# Search over share of Se replaced by S for a chosen mean nearest-neighbour distance of GaIn2Se3 (single layer)

The question here is which share of Se replaced by S brings the mean nearest-neighbour distance of GaIn2Se3 (single layer) to 2.470 Å, within 0.006 Å. I ran PBE in GPAW 26.7.0 to find it. The available runs cover 0, 33.3, 50, 83.3 and 100 % and nothing in between.

The run at 83.3 % comes out at 2.485 Å. The value is too high. With a single run I cannot tell the direction, so I make a second run at 33.3 %, which gives 2.537 Å.

A straight line through the last two runs reaches the target at about 98 %. The nearest setting available is 100 %, which gives 2.469 Å. That is close enough, so no further runs were needed.